Goal: a static permittivity of 23.66 (within 0.60) for HfO2 (Pnma), reached by changing the biaxial strain in the (001) plane. Calculations were done with r2SCAN in the unnamed code. Calculations could be set up at -2.4, -1.2, 0, +1.2 and +2.4 % and at no other settings.

A first run was made at 0 % and gave 26.32. The value was above the target. Since the direction was not yet known, we tried +2.4 % next and got 34.05.

The last two runs, joined by a straight line, pointed to about -0.8 %. The next run was at -1.2 %, the nearest available setting, and gave 24.02. That result met the target of 23.66, and no further runs were made.